### Finding the share of Ta replaced by Nb that gives Ta2O5 (Pmmn) a target density

The density of Ta2O5 (Pmmn) should come to 4.3 g/cm³, within 0.1 g/cm³. I search over the share of Ta replaced by Nb, with MACE-MPA-0 in MACE 0.3.16. Runs are possible at 25, 50, 75 and 100 % only.

The first run, at 50 %, gives 5.8 g/cm³. That is above the target. I cannot yet tell the direction, so I run 75 % as well. Result: 5.0 g/cm³.

A linear estimate gives about 97 %. I take 100 %, the nearest setting, and get 4.3 g/cm³. This result is within the tolerance, so no further runs are needed.